The question is at which pressure the change in volume per atom of Pb5Te4S (I4/mmm) reaches −4.4 %, within 0.2 %. I answered it with PET-OMat-S calculations in UPET 0.3.1. Keep in mind that runs are only possible at 0.5, 1, 1.5 and 2 GPa, so the answer has to be one of those settings.

First run: 1.5 GPa, giving −3.4 %.

That's too high, and from one run there's no telling which way to go, so the second run is at 2 GPa. It gives −4.4 %. That sits within the tolerance of the target, so no further runs are needed. Total: two runs.